# Selecting among crystals that contain gallium by bulk modulus

There are 9 crystals that contain gallium to choose from. We look for one with a bulk modulus of 65.2 GPa, within 4.0 GPa, calculating one candidate at a time with PET-OMAD-S in UPET.

The mean nearest-neighbour distance of each candidate has been calculated before. The table that follows reports these results.

```
candidate     structure  mean nearest-neighbour distance (Å)
Ga2In2AsN3         Fmm2                                2.088
Al3Ga3Sb2As4         Pc                                2.485
GaInSeS            P2_1                                2.475
Ga2SbP            I-42d                                2.435
ScAlGa2N4          P3m1                                1.946
Al2GaAs2P            Cm                                2.395
Sc4AlGa3N8           Pm                                1.969
AlGa3SbP3          Pmm2                                2.403
Al5GaPN5           P3m1                                1.940
```

Among crystals that contain gallium, a larger mean nearest-neighbour distance has in earlier results mostly gone together with a lower bulk modulus. The search draws on this tendency. We begin with Sc4AlGa3N8, which gives 128.6 GPa. The value lies above the target. A larger mean nearest-neighbour distance is called for, and Al2GaAs2P, at 2.395 Å, gives 71.0 GPa. By a linear estimate from the last two results, the target corresponds to a mean nearest-neighbour distance near 2.438 Å. The closest remaining candidate is Ga2SbP (2.435 Å), which yields 63.2 GPa. The result falls within the tolerance around the target. This crystal is therefore the one looked for, found after three runs.